### Finding the biaxial strain in its plane that gives WSeS (single layer) the wanted minimum direct gap

The task is to find out at which biaxial strain in its plane the minimum direct gap of WSeS (single layer) equals 2.029 eV, within 0.020 eV, using calculations with r2SCAN in GPAW. One practical point before we go on: calculations can be done only at -1.6, -0.8, 0, +0.8 and +1.6 %.

Our first run is at 0 %. It gives 1.798 eV. That is too low, and one run alone does not tell us which way to go, so we make a second run at +1.6 %. It gives 1.598 eV.

With a straight line through the two latest results, we expect the target near -1.85 %. The nearest setting we have is -1.6 %, and there we get 2.026 eV. We have hit the target of 2.029 eV closely enough, so no more runs are needed. In total the search took three runs.

To sum up, this table shows each run we made, in the same order as in the text.

| strain (%) | minimum direct gap (eV) |
|---|---|
| 0 | 1.798 |
| 1.6 | 1.598 |
| -1.6 | 2.026 |